AuSn (NiAs type): the thickness of a film with (10-10) faces needed for a wanted mean nearest-neighbour distance

The aim is to find the thickness of a film with (10-10) faces at which AuSn (NiAs type) has a mean nearest-neighbour distance of 2.7774 Å, to within 0.0020 Å. I use PBEsol in VASP. The settings I can compute are limited to 3.8, 7.5, 11.3 and 15 Å.

My first run is at 3.8 Å. It gives 2.7471 Å. My first run used the setting at one end of the range, and its result came out too low. That leaves only settings on one side, so I ran 7.5 Å next, which gives 2.7783 Å. This result lies within the tolerance of the target, and I stop after two runs.